Let us ask at what biaxial strain in the (11-20) plane the density of Mo2AlN (P6_3/mmc) equals 7.577 g/cm³, allowing a tolerance of 0.009 g/cm³. The answer comes from calculations with PBEsol, made in SIESTA 5.4.2. Only a discrete set of settings can be examined here, namely -1, 0, +1 and +2 %.

Starting at +2 %, we find 7.495 g/cm³. It helps here to recall that stretching a crystal usually lowers its density. The value obtained so far is too low, so the next run uses 0 %, on the side this indicates, and yields 7.642 g/cm³. A linear estimate from the last two runs places the target near +0.9 %. We take the nearest available setting, +1 %, and obtain 7.582 g/cm³. At +1 % we obtain 7.582 g/cm³, which meets the target of 7.577 g/cm³. The search took three runs.